**Tuning the maximum zone-centre phonon frequency without LO shift of RbF (rock salt) by biaxial strain in the (111) plane**

At which biaxial strain in the (111) plane does RbF (rock salt) have a maximum zone-centre phonon frequency without LO shift of 142 cm⁻¹, within 1 cm⁻¹? To be answered by PBEsol calculations in VASP. Runs are available only at 0, +0.8, +1.6 and +2.4 %.

Start at 0 %. Result: 150 cm⁻¹. Result of the first run is above the target. That run already sat at the limit of the range, so the search can only move one way. +1.6 % gives 145 cm⁻¹. From a linear fit to the last two runs, target near +2.56 %. Closest setting +2.4 % gives 142 cm⁻¹. The result is close enough to 142 cm⁻¹. Search ends.